Matching a required minimum optical phonon frequency within crystals of space group P3m1

I want to find which of the 8 crystals of space group P3m1 reaches a minimum optical phonon frequency of 15 cm⁻¹, within 2 cm⁻¹. To answer this I calculate one candidate at a time with LDA in SIESTA 5.4.2.

The table below lists the mean nearest-neighbour distance of each candidate from earlier calculations.

```
candidate  mean nearest-neighbour distance (Å)
Zn2TeSe                                 2.4887
NbVC                                    2.0695
Hg2SeS                                  2.5559
MgCdS2                                  2.4511
Si3Ge                                   2.3592
MgMnTe2                                 2.6961
LiAlS2                                  2.2232
LiInTe2                                 2.6886
```

Earlier results for crystals of space group P3m1 show that those with a larger mean nearest-neighbour distance mostly have a lower minimum optical phonon frequency. This relation guides the choice among the candidates.

The first calculation, for Zn2TeSe, gives a minimum optical phonon frequency of 40 cm⁻¹.

The value lies above the target, which points to a larger mean nearest-neighbour distance. The next candidate is Hg2SeS, with 2.5559 Å, and it yields 14 cm⁻¹.

This crystal meets the criterion, so I stopped after two runs.